Using r2SCAN in GPAW, I searched for the pressure that gives VCuCl2F (P2/m) a lattice parameter b of 6.786 Å, within 0.010 Å. My calculations cover 0, 1.5, 3, 4.5 and 6 GPa and nothing else.

At 0 GPa, the first result is 6.856 Å.

The last result was too high. Since pressure usually shortens the lattice parameters, the target lies toward 3 GPa, and that run gave 6.717 Å.

A straight line through the last two runs reaches the target at about 1.5 GPa. The nearest available setting is 1.5 GPa, which gives 6.783 Å.

This is within the tolerance, so I stopped after three runs.